The task is to find the pressure at which La2CoSnO6 (Fm-3m) has a density of 7.574 g/cm³, to within 0.030 g/cm³. The answer is sought through PET-OMat-S calculations in UPET 0.3.1. The available runs are limited to the settings 0, 2.5, 5 and 10 GPa.

The initial run is made at 0 GPa and gives 6.928 g/cm³.

The last value was too low, and pressure raises the density. Accordingly, 2.5 GPa is tried next and yields 7.027 g/cm³.

Since the last step helped but fell short, the setting is taken further, to 10 GPa, where the result is 7.571 g/cm³.

The result meets the target within the tolerance, and the search stops here, after three runs.

All runs are summarised in the table below, in chronological order.

```
pressure (GPa)  density (g/cm³)
0                         6.928
2.5                       7.027
10                        7.571
```